Finding the biaxial strain in the (100) plane at which NbCr2WN2 (P4/nmm) reaches a target mean nearest-neighbour distance

For NbCr2WN2 (P4/nmm), the biaxial strain in the (100) plane is sought at which the mean nearest-neighbour distance comes to 2.064 Å, with a tolerance of 0.002 Å. Each run is a PBEsol calculation in SIESTA 5.4.2. Calculations are available only at -1.5, -0.75, 0, +0.75 and +1.5 %.

The initial run is made at 0 % and gives 2.047 Å. So far the value is too low. It is known that stretching a crystal usually moves its atoms apart. The next run accordingly used +0.75 % and obtained 2.055 Å. A linear estimate from the last two runs places the target near +1.59 %. The closest setting that can be used is +1.5 %, and it yields 2.063 Å. The result is close enough to 2.064 Å to lie within the tolerance, so the search stops here.